Using PBEsol in VASP, we calculate the work function of 16 films that contain zinc one by one until we find a value within 0.080 eV of 4.021 eV. Previous calculations provide the mean nearest-neighbour distance for every candidate:

| candidate | crystal structure | film | mean nearest-neighbour distance (Å) |
|---|---|---|---|
| Zn4Ni3Ag(010) | Cmmm | 6.0 Å | 2.447 |
| Ca2ZnAg(010) | Amm2 | 8.1 Å | 2.849 |
| ZnInNiSn(10-10) | – | 7 Å, In at the surface | 2.513 |
| ZnAg2Au3(11-20) | – | 9 Å, Zn at the surface | 2.715 |
| Hf2ZnRe(110) | Heusler | 9.2 Å | 2.736 |
| MgZnAg(001) | – | 10 Å, Zn at the surface | 2.709 |
| LuScZnPt(110) | – | 9 Å, Lu at the surface | 2.768 |
| Zn3Ni2Cu(110) | P4/mmm | 3.8 Å | 2.430 |
| Na6ZnGe2(010) | C2/m | 7.8 Å | 2.772 |
| ZnFeNi2(110) | Pmmm | 8.1 Å | 2.412 |
| GdZnSi(11-20) | P-6m2 | 6.1 Å | 2.575 |
| ZnCuO2(11-20) | P3m1 | 8.0 Å | 1.892 |
| ZnNi2Cu(110) | Heusler | 4.0 Å | 2.404 |
| ZnNiS4(010) | P2_1/c | 5.7 Å | 2.176 |
| TiZn3(111) | Cu3Au type | 6.7 Å | 2.683 |
| TiZnPd2(110) | P4/mmm | 9.1 Å | 2.599 |

Earlier results for films that contain zinc show that those with a larger mean nearest-neighbour distance mostly have a smaller work function. We use this to guide the choice of the next candidate.

The first candidate is Zn4Ni3Ag(010), and its work function comes out at 4.561 eV. That is above the target, so the next candidate should have a larger mean nearest-neighbour distance: TiZn3(111), whose mean nearest-neighbour distance is 2.683 Å. It gives 4.005 eV. That result is within the tolerance, so this crystal is the one sought.